**Finding a target effective hole mass among crystals of space group P3m1**

Question: which of 9 crystals of space group P3m1 has an effective hole mass of 0.689 mₑ, within 0.020 mₑ? Method: LDA in SIESTA 5.4.2, one candidate per run. The band gaps of the candidates come from earlier calculations. They are as follows.

| candidate | band gap (eV) |
|---|---|
| NaLi5As2 | 0.76 |
| Y2AlInN4 | 1.26 |
| Al2GaSb2As | 0.48 |
| NaLi5Bi2 | 0.48 |
| Al6SbAs5 | 0.55 |
| MgPbSeS | 0.89 |
| Sc2AlInN4 | 1.96 |
| NaLi5Sb2 | 0.55 |
| AlAgS2 | 1.69 |

The choice is guided by earlier results for crystals of space group P3m1. In these, a larger band gap mostly comes with a larger effective hole mass.

Starting with NaLi5Sb2 gives 0.447 mₑ. Below the target. The search turns to NaLi5As2, whose band gap is 0.76 eV, a larger value. Its result is 0.488 mₑ. A straight line through the last two results puts the target at a band gap of about 1.79 eV. Of the candidates left, AlAgS2 comes nearest, with 1.69 eV. It gives 0.693 mₑ. This crystal is the one sought. The search ends.